**Which of the calcium vacancies has the defect formation energy we need**

Here is the search for a defect formation energy of 2.5 eV, within 0.2 eV, among 9 calcium vacancies. The defect formation energy was calculated for one candidate at a time, with PET-OMAD-S in UPET 0.3.1. The candidates' outward shifts of the neighbours, from calculations done earlier, are set out in this table:

```
candidate   crystal structure                                                                   defect  mean outward shift of neighbours (Å)
CaSi2                    R-3m                                             Ca vacancy, cell of 23 atoms                                -0.020
CaGaGe               P6_3/mmc                              Ca vacancy (next to 6 Ge), cell of 35 atoms                                 0.010
CaCuO2                 P4/mmm                                             Ca vacancy, cell of 31 atoms                                 0.137
Ca2CuBr2O2                  –                                      Ca vacancy, sheet, cell of 27 atoms                                 0.186
CaLi2             cubic Laves                                             Ca vacancy, cell of 23 atoms                                -0.005
CaZn2P2                  C2/m  Ca vacancy, +1.5% biaxial strain in the (10-10) plane, cell of 29 atoms                                 0.009
CaIr2             cubic Laves                                             Ca vacancy, cell of 23 atoms                                -0.049
CaYPS                    Pmmm    Ca vacancy, −1.6% biaxial strain in the (100) plane, cell of 31 atoms                                 0.022
CaCu5                  P6/mmm                                             Ca vacancy, cell of 35 atoms                                -0.051
```

Earlier results for calcium vacancies show that those with a larger outward shift of the neighbours mostly have a higher defect formation energy, and I used that to guide the choice.

1. The Ca vacancy in CaZn2P2 was calculated first and gave a defect formation energy of 4.4 eV.
2. That is too high, so the next candidate had a smaller outward shift of the neighbours: the Ca vacancy in CaIr2, at -0.049 Å. It gave 3.9 eV.
3. Being above the target, this pointed towards a smaller outward shift of the neighbours, so I took the Ca vacancy in CaCu5 next, with an outward shift of the neighbours of -0.051 Å, and got 2.6 eV.

So this is the crystal in question, and the search ended after three runs.